Finding the right pressure for a chosen density in Ge8Se5S3 (C2/m)

We look for the pressure that gives Ge8Se5S3 (C2/m) a density of 5.48 g/cm³, within 0.01 g/cm³. Each run is a PBEsol calculation in VASP 6.6.1. Runs were possible at a fixed set of settings only. These were 0, 0.5, 1 and 1.5 GPa.

The search begins at 0 GPa, with a result of 5.40 g/cm³.

The current value is too low. Here the physics helps, since pressure raises the density. The next setting is therefore 1 GPa. It gives 5.47 g/cm³. The target is reached, and the search ends after two runs.